Goal: find the thickness of a film with (110) faces at which the band gap of Ta2O5 (Cmmm) reaches 4.642 eV, within 0.020 eV. Calculations with HSE06@PBE in GPAW 26.7.0. These calculations start from structures relaxed with PBE. The available settings are 3.7, 7.4, 11.1 and 14.9 Å, and no others can be run.

First run at 14.9 Å gives 4.132 eV. Too low on the first run, which already used an extreme setting. The search can only continue on the opposite side. 7.4 Å gives 4.629 eV. This is within tolerance of the target, so the search ends.